Tuning the in-plane stress of B2AsP (P3m1) by biaxial strain in the (0001) plane

For B2AsP (P3m1) I looked for the biaxial strain in the (0001) plane that gives an in-plane stress of -5.3 GPa, accepting a deviation of up to 1.0 GPa. The calculations were done with SCAN in GPAW. Only the following settings can be run: -2.4, -1.2, +1.2 and +2.4 %.

The first run, at -2.4 %, gives -11.9 GPa. It is known that more stretching needs more tensile stress. The value I have is too low, so I stepped to +1.2 % on the appropriate side and obtained 5.1 GPa. A straight line through the last two runs reaches the target at about -1.0 %. The nearest available setting is -1.2 %, which gives -5.6 GPa. That meets the target within tolerance. I ended the search after three runs.

All runs from the steps above appear below in chronological order.

| strain (%) | in-plane stress (GPa) |
|---|---|
| -2.4 | -11.9 |
| 1.2 | 5.1 |
| -1.2 | -5.6 |